**Selecting among crystals that contain indium by volume per atom**

The question here is which of 9 crystals that contain indium has a volume per atom of 14.3 Å³, within 0.5 Å³, with the volume per atom calculated for one candidate at a time at the revTPSS level in VASP 6.6.1. Each candidate's mean atomic mass, known from the outset, is collected in the table that follows.

```
candidate          mean atomic mass (u)
Al2In2AsP3 (Amm2)                 56.43
GaInO3 (R32)                      46.51
Al3InN4 (P-43m)                   31.47
YIn3N4 (Cmmm)                     61.17
Li2InPt (F-43m)                   80.95
AlIn3N4 (P-43m)                   53.43
GaIn2SbAs2 (Imm2)                 95.16
Ga6In2SbAsP6 (P1)                 64.41
Sc3InN (Pm-3m)                    52.74
```

Among crystals that contain indium, earlier results indicate that a higher mean atomic mass mostly goes together with a larger volume per atom, which served as a guide in selecting the next candidate. Calculated first, Al2In2AsP3 has a volume per atom of 23.6 Å³. The value lies above the target, which points to a candidate whose mean atomic mass is lower. For Al3InN4, with 31.47 u, the result is 11.7 Å³. As the result falls short of the target, the search turns to a crystal with a higher mean atomic mass, namely GaInO3 (46.51 u), and obtains 11.4 Å³. The value for GaInO3 departs from the target rather than approaching it, a reminder that the mean atomic mass is not the only factor involved. Since the target is undershot, the next candidate is AlIn3N4, whose mean atomic mass is higher at 53.43 u, and it returns 14.3 Å³. This crystal is therefore the one that was sought, and the search ended there.